The question is which of 10 crystals of four elements has a mean nearest-neighbour distance of 1.9258 Å, within 0.0300 Å. I answer it by calculating the candidates one after another with PET-MAD-S 1.6+D3(BJ) in UPET.

For every candidate I already have the mean atomic mass, given in this table.

```
candidate    structure  mean atomic mass (u)
Sr2HfTiO6       P4/mmm                 49.76
SiGe4SnN8           Pm                 39.24
WMoTe2Se2       Pmn2_1                115.49
In8Te2Se3S3         Pm                 94.18
Al3Ga2InN6          P1                 34.94
BiSbTeS2           R3m                104.49
AlGaIn3Sb5          Cm                105.00
Al3GaIn2N6        P31c                 38.70
AlAgHg2Te4       I-42m                130.80
YAl2InN4          Pmm2                 39.21
```

Earlier results for crystals of four elements indicate that the mean nearest-neighbour distance tends to be larger when the mean atomic mass is higher, so I chose candidates with this in mind.

The first calculation, for In8Te2Se3S3, gives 2.6057 Å. Above target, so the next candidate is Al3Ga2InN6, with a lower mean atomic mass of 34.94 u. It gives 1.9120 Å. This is the crystal I was looking for, so the search ends after two runs.